Here we search for the strain along [11-20] under uniaxial stress that brings the transverse strain of MgSnO3 (R32) to 0.4 %, to within 0.1 %. Each trial is a calculation with PBEsol in VASP. Only -2.4, -1.2, +1.2 and +2.4 % are available as settings for the runs, and any answer must be chosen from among them.

A first run at +1.2 % gives us -0.3 %. With a value that is too low, we can use what physics tells us to pick the next setting. In this case a crystal that is stretched in one direction usually shrinks across it, which points toward -1.2 %, and that setting gives 0.4 %. This is close enough to 0.4 % to count as a match, so no further runs are needed. In total we made two runs.